Which of 12 crystals of three elements has a band gap within 0.2 eV of 6.9 eV? Candidates are calculated one by one with HSE06@PBE in GPAW 26.7.0. All structures had previously been relaxed with PBEsol.

Each candidate's mean atomic mass is known beforehand and is given in the table below.

| candidate | structure | mean atomic mass (u) |
|---|---|---|
| NaLi2F3 | P2/m | 15.64 |
| Na2PdC2 | P-3m1 | 35.28 |
| Si2GeC3 | P3m1 | 27.47 |
| Na2SO4 | Cmcm | 20.29 |
| Mg3SbAs | P2/c | 53.92 |
| SiGe5C6 | P31m | 38.61 |
| Zn3CdO4 | Pm | 46.57 |
| Lu2CdS4 | spinel | 84.37 |
| MoTe3O12 | Im-3m | 41.92 |
| GeSnC2 | Cm | 53.84 |
| CaTeO4 | I4_1/a | 38.61 |
| Na4BrF3 | Pm-3m | 28.61 |

The candidates are crystals of three elements. For such crystals of three elements, earlier results link a higher mean atomic mass with a smaller band gap in most cases. The choice relies on this link. For the first candidate, NaLi2F3, the band gap comes out as 9.9 eV. The value exceeds the target, so the search moves to a higher mean atomic mass. Na2PdC2, at 35.28 u, gives 1.6 eV. On a linear estimate, the target corresponds to a mean atomic mass of about 22.74 u. Among the candidates not yet tried, Na2SO4 is closest with 20.29 u. Its result is 7.0 eV. This is within the tolerance. The search ends after three runs with this crystal.